This search asks which of 10 crystals of space group C2/m reaches a mean nearest-neighbour distance of 2.3222 Å, within 0.0400 Å. The mean nearest-neighbour distance is computed for a single candidate at each step, with LDA in CP2K 2026.2.

Here are the candidates together with their known mean atomic mass.

```
candidate   mean atomic mass (u)
Zn6Te5Se                      92
In4GeO8                       51
Ga4GeO8                       37
Sb4N3F3                       59
AlGa2Cu3S6                    46
Si2C                          23
Al4GeO8                       24
V2Cd2O7                       40
Ca5SeS4                       41
VSnS4                         50
```

Earlier results for crystals of space group C2/m show that those with a higher mean atomic mass mostly have a larger mean nearest-neighbour distance. We use this to guide the choice. The search begins with Ga4GeO8, which gives 1.8446 Å. Since the result is below the target, we pick a crystal with a higher mean atomic mass, namely Sb4N3F3 (59 u). It gives 2.1875 Å. Too low. We move to Zn6Te5Se, whose mean atomic mass is higher at 92 u, and get 2.7038 Å. This search ends without a hit. The guiding rule, together with the three runs made, suggests a mean atomic mass somewhere from 59 u to 92 u, yet every candidate left to try sits outside that range. The nearest value came from Sb4N3F3, at 2.1875 Å.